### Which of the crystals that contain arsenic has the wanted band gap

The candidates are 12 crystals that contain arsenic. The goal is a band gap of 0.77 eV, within 0.07 eV. We calculate the band gap of one candidate after another, with SCAN in GPAW 26.7.0. Before these calculations, the structures were relaxed with PBE.

For every candidate, the mean atomic mass is already available:

| candidate | structure | mean atomic mass (u) |
|---|---|---|
| InBAsP | Pmm2 | 58 |
| AlGaIn2As4 | P-42m | 78 |
| AlGa2As3 | P3m1 | 65 |
| Ga3AlAs4 | Cm | 67 |
| Al2Ga4SbAs2P3 | Cm | 58 |
| InSbAsP | Pmm2 | 86 |
| Ga4In4As5P3 | P3m1 | 75 |
| Al3As2P | Cm | 44 |
| NaAsF6 | R-3 | 26 |
| CoCuAs4 | P-1 | 70 |
| GaIn2As3 | P6_3mc | 87 |
| AlInSbAs | Pmm2 | 85 |

Earlier results for crystals that contain arsenic show that a higher mean atomic mass mostly goes with a smaller band gap. We use this to choose.

AlInSbAs is calculated first. Its band gap is 0.23 eV.

The value is too low. A lower mean atomic mass should help, so we try AlGaIn2As4 (78 u). It gives 0.33 eV.

From the last two results, a straight line points to a mean atomic mass near 47 u. Al3As2P is nearest among the rest, at 44 u. It gives 1.76 eV.

A linear estimate from the last two results gives a mean atomic mass of about 68 u. The closest remaining candidate is Ga3AlAs4 (67 u). Its result is 0.67 eV.

A straight line through the last two results puts the target at a mean atomic mass of about 65 u. Of those left, AlGa2As3 comes nearest, with 65 u. It gives 0.78 eV.

This crystal matches the target. The search ends.